Candidates: 11 films with (10-10) faces that contain titanium. Target density of states near the Fermi level: 1.77 states/eV per atom, within 0.04 states/eV per atom. Method: PBE in VASP 6.6.1, one candidate at a time. The mean nearest-neighbour distance of every candidate is known from earlier calculations. It is listed below.

```
candidate        crystal structure                    film  mean nearest-neighbour distance (Å)
Ti(10-10)                      hcp                   7.6 Å                               2.7989
TiS(10-10)               NiAs type                   5.6 Å                               2.4252
Ti2CN(10-10)                 P-3m1                  10.4 Å                               2.0992
Hf2TiCN2(10-10)              P-3m1                   8.3 Å                               2.0794
TiPdGe(10-10)                P-62m                   3.8 Å                               2.5733
TiNb2CN2(10-10)              P-3m1                   8.1 Å                               2.0433
TiAlC2(10-10)                 R-3m                   5.3 Å                               1.9185
TiVC2(10-10)                  R-3m                   5.2 Å                               1.9349
Zr2TiN3(10-10)               P-3m1                  11.0 Å                               2.1208
Hf2TiN3(10-10)               P-3m1                   8.2 Å                               2.0858
Ti3TeS2(10-10)                   –  8 Å, Te at the surface                               2.4614
```

Earlier results for films with (10-10) faces that contain titanium show a trend. Those with a larger mean nearest-neighbour distance mostly have a higher density of states near the Fermi level. This guides the choice.

The opening candidate, Ti2CN(10-10), yields 0.58 states/eV per atom. The result is too low. Next is TiPdGe(10-10), with a larger mean nearest-neighbour distance (2.5733 Å). It gives 1.31 states/eV per atom. This undershoots. The search turns to Ti(10-10), whose mean nearest-neighbour distance is larger at 2.7989 Å. The result is 1.76 states/eV per atom. This is the crystal sought. The search ends.